# Share of Cu replaced by Ag needed for a given lattice parameter a in CuSn (NiAs type)

At what share of Cu replaced by Ag is the lattice parameter a of CuSn (NiAs type) equal to 4.2966 Å, within 0.0070 Å? HSEsol calculations in the unnamed plane-wave code give the answer. The available settings are 0, 33.3, 66.7, 83.3 and 100 %, and no others can be run.

The search starts at 100 %, with a result of 4.3194 Å. Starting at the extreme setting left a value that is too high. Every remaining setting lies on one side. The next run uses 66.7 % and gives 4.2705 Å. A straight line through the two latest runs points to about 84 %. The run at 83.3 %, closest to it, gives 4.2840 Å. No available setting reaches 4.2966 Å within the tolerance. The results for 83.3 % and 100 %, which are neighbours, enclose it. Of these, 83.3 % is closer, giving 4.2840 Å. Drawing a straight line between them, the target is met near 89 %.